### Finding the biaxial strain in the (001) plane that gives AlRu (CsCl type) the wanted in-plane stress

In this exercise, the biaxial strain in the (001) plane is varied until the in-plane stress of AlRu (CsCl type) lies within 0.8 GPa of 4.0 GPa. The in-plane stress is calculated with PBEsol in VASP 6.6.1. Runs can only be set up at the following settings: -2.4, -1.2, +1.2 and +2.4 %.

Starting at -1.2 %, the result is -4.4 GPa. So far the result is too low, and it is known that more stretching needs more tensile stress. The search therefore continues with +1.2 % and obtains 4.1 GPa. That is close enough to 4.0 GPa to lie within the tolerance, so the search stops after two runs.